# A search of crystals that contain tantalum for a chosen density of states near the Fermi level

Which of 10 crystals that contain tantalum comes to a density of states near the Fermi level of 1.5 states/eV per atom, give or take 0.1 states/eV per atom? To find out, PBEsol calculations in GPAW 26.7.0 are run for one candidate at a time. Earlier calculations have already provided the mean nearest-neighbour distance of every candidate, summarised in the table that follows.

| candidate | mean nearest-neighbour distance (Å) |
|---|---|
| HfTa2N3 (P-3m1) | 2.202 |
| Ta2AsP (Imm2) | 2.538 |
| HfTaC2 (R-3m) | 2.248 |
| TiTa2VGe4 (P2/m) | 2.538 |
| TiTaSi4 (Amm2) | 2.507 |
| TaCo3 (Cu3Au type) | 2.543 |
| Ta2V (Fmmm) | 2.658 |
| Ta2WMoP4 (P3m1) | 2.474 |
| TiTaCo6 (P4/mmm) | 2.505 |
| TaMoAsC (P3m1) | 2.315 |

Among crystals that contain tantalum, a larger mean nearest-neighbour distance has generally gone together with a higher density of states near the Fermi level in earlier results, which helps to decide which candidate to try.

1. The first candidate is TiTaSi4, with a calculated density of states near the Fermi level of 0.4 states/eV per atom.
2. Since the result lies below the target, the next candidate should have a larger mean nearest-neighbour distance. The crystal TaCo3, with 2.543 Å, gives 1.0 states/eV per atom.
3. As the result is too low, the search moves to a larger mean nearest-neighbour distance and takes Ta2V (2.658 Å), which comes out at 1.5 states/eV per atom.

With this the result falls inside the tolerance, which identifies the crystal that was looked for.